## Finding the biaxial strain in the (0001) plane at which BN (wurtzite) reaches a target mean nearest-neighbour distance

For BN (wurtzite), which biaxial strain in the (0001) plane brings the mean nearest-neighbour distance to 1.5722 Å? We accept a result within 0.0007 Å. Calculations are done with PBE, using Quantum ESPRESSO. Only 0, +0.5, +1 and +1.5 % can be used as settings.

At 0 %, the first run gives 1.5657 Å. The current result is too low. We know that stretching a crystal usually moves its atoms apart. So we move to +1 %. The result there is 1.5792 Å. The linear estimate from the last two runs is about +0.48 %. We take +0.5 %, the closest available setting. The result is 1.5724 Å. This is within the tolerance. The search ends after three runs.